Screening crystals that contain zirconium for a target Young's modulus

This search covers 12 crystals that contain zirconium. We seek a Young's modulus of 356.11 GPa within 10.00 GPa. Each candidate is calculated in turn with PET-OMat-S in UPET.

Earlier calculations provide the following values of formation energy.

| candidate | formation energy (eV/atom) |
|---|---|
| ZrTa2Nb2N5 (R-3m) | -1.104 |
| ZrHfMo2Si2 (Pmc2_1) | -0.709 |
| ZrV3N4 (Cmmm) | -1.155 |
| ZrHf2C2N (P3m1) | -1.316 |
| ZrWTe8 (P422) | -0.278 |
| ZrRuSi2 (P4/mmm) | -0.387 |
| Cs2ZrPCl (P-6m2) | -0.869 |
| Zr2Nb2WC5 (R-3m) | -0.539 |
| Zr4Hf3N7 (C2/m) | -1.818 |
| ZrNb3C2 (Cm) | -0.518 |
| ZrHf2MoN4 (P3m1) | -1.155 |
| ZrWC (P3m1) | -0.388 |

In earlier results for crystals that contain zirconium, a lower Young's modulus mostly comes with a higher formation energy. Candidates are chosen with this in mind.

1. The first candidate is ZrHfMo2Si2. Its Young's modulus comes out at 268.44 GPa.
2. Since this is too low, a crystal with a lower formation energy is taken next: ZrTa2Nb2N5, with a formation energy of -1.104 eV/atom, which gives 214.70 GPa.
3. For ZrTa2Nb2N5, the value went the wrong way. The formation energy alone does not decide the result. We continue. Since the value is too low, we try ZrHf2C2N. Its formation energy of -1.316 eV/atom is lower. The result is 406.70 GPa.
4. Since the value is too high, we try ZrV3N4. Its formation energy of -1.155 eV/atom is higher. The result is 354.67 GPa.

This crystal is the one sought, and the search stops.